## A chosen transverse speed of sound for BaSi2 (P4_332), reached by varying the share of Ba replaced by Sr

We look for the share of Ba replaced by Sr that brings the transverse speed of sound of BaSi2 (P4_332) to 3.00 km/s (tolerance 0.01 km/s), calculating with PBE in the unnamed plane-wave code. Calculations can be done at 0, 25, 50, 75 and 100 % and at no other setting.

At 100 %, the result is 3.02 km/s. Too high on the first run, at the edge of the range. Only one direction is left to search. With 50 %, the result is 2.94 km/s. Since the target falls between 50 % and 100 %, we try 75 %, in between, and get 3.00 km/s. This meets the target, and we stop.